Target for ZnO (P4_2/mnm): a lattice parameter c of 3.657 Å, within 0.040 Å. I vary the share of O replaced by Se and calculate each setting with PBE in VASP. My calculations are restricted to 0, 25, 50, 75 and 100 %, so the answer has to come from those runs.

Run 1, at 75 %, gives 3.872 Å. Too high, and the direction is unknown after one run. Second run at 50 %: 3.659 Å. The result matches the target of 3.657 Å closely enough, so I end the search.